The target was a formation energy of -0.2517 eV/atom, with a tolerance of 0.0200 eV/atom, and the candidates were 11 crystals that contain tellurium. Each run used PET-MAD-S 1.6+D3(BJ) in UPET and covered a single candidate.

The table below listed the candidates with their mean atomic mass, which was known before the search began.

| candidate | mean atomic mass (u) |
|---|---|
| Sb2Te2Se (R3m) | 115.5 |
| Bi4Sb2Te9 (Cm) | 148.5 |
| SbTeI (P3m1) | 125.4 |
| Sb2Te3 (Pnma) | 125.3 |
| Zn3TeSeS (Cm) | 72.5 |
| Bi4Te3SeS2 (Cm) | 136.2 |
| Zn2TeSe (P3m1) | 84.3 |
| Mg4HgTe5 (Imm2) | 93.6 |
| Cd4Te3Se (P6_3mc) | 113.9 |
| Ga4Te2SeS (P3m1) | 80.6 |
| Sb2TeSI2 (Pmn2_1) | 109.5 |

For crystals that contain tellurium, earlier results indicated that a higher mean atomic mass mostly went with a higher formation energy. We used this to choose among the candidates. The search started with Cd4Te3Se. Its formation energy was -0.5844 eV/atom. The value lay below the target, so the search moved to a higher mean atomic mass. For Bi4Sb2Te9, with 148.5 u, the calculation gave -0.2430 eV/atom. This crystal fell within the tolerance, so the search was complete after two runs.